One at a time, 8 crystals that contain carbon are calculated with MACE-MPA-0 in MACE 0.3.16 until one has an elastic constant C33 of 148 GPa, within 20 GPa. Each candidate has a known formation energy from earlier calculations. They are as follows.

```
candidate        formation energy (eV/atom)
ZnSe3C (R-3c)                          0.23
ZrSnC2 (P-4m2)                         0.43
TaVCN (P3m1)                          -0.56
TiCr2WC2 (P4mm)                       -0.35
Hf6CO (P312)                          -0.96
Si7GeC8 (R3m)                         -0.18
HfNbAl4C5 (R3m)                       -0.35
NiP4C3 (I-42m)                         0.35
```

For crystals that contain carbon, earlier results link a higher formation energy with a lower elastic constant C33 in most cases. That trend steers the choice of candidate.

Starting with Si7GeC8, the result is 503 GPa. Above the target, so the search moves to a higher formation energy. ZrSnC2, with 0.43 eV/atom, gives 101 GPa. On a linear estimate the target needs a formation energy of about 0.36 eV/atom. Among the remaining candidates, NiP4C3 is closest at 0.35 eV/atom. Its result is 149 GPa. Having found the crystal that meets the target, the search stops after three runs.